Selecting one of the films with (11-20) faces by its ionisation energy

I am looking for a crystal among 12 films with (11-20) faces whose ionisation energy is 4.5 eV, give or take 0.1 eV. Each candidate is calculated separately with PBE+D3 in VASP 6.6.1. Before these calculations, all structures had been relaxed with PBEsol.

Earlier calculations give the band gap for each candidate, as follows.

```
candidate       crystal structure             film  band gap (eV)
AlInS3(11-20)                 R3c           12.6 Å            1.1
Li3N(11-20)                P6/mmm           12.6 Å            0.7
Ga2AsN(11-20)                 R3m            7.1 Å            0.5
CaSb2O6(11-20)              P-31m           10.5 Å            1.9
GaAlN2(11-20)                P3m1            6.3 Å            2.3
SnGeSiC(11-20)                R3m            7.5 Å            0.2
Si2PbC3(11-20)               P3m1            9.9 Å            0.5
ZnGeN2(11-20)                 R3m            9.5 Å            0.3
AlGaPN(11-20)                P3m1            8.7 Å            0.8
KCaCO3F(11-20)              P-6m2           12.7 Å            4.1
MgSiN2(11-20)                 R3m            9.2 Å            1.6
SiGe2Sn(11-20)                R3m  8.2 Å, H-capped            1.0
```

I picked the candidate using earlier results for films with (11-20) faces, where the ionisation energy is mostly higher when the band gap is larger. For AlGaPN(11-20), the first candidate, I get 5.0 eV. The value lies above the target, which points to a smaller band gap. The next candidate is SnGeSiC(11-20), with 0.2 eV, and it yields 4.5 eV. That matches the target of 4.5 eV, and the search ends after two runs.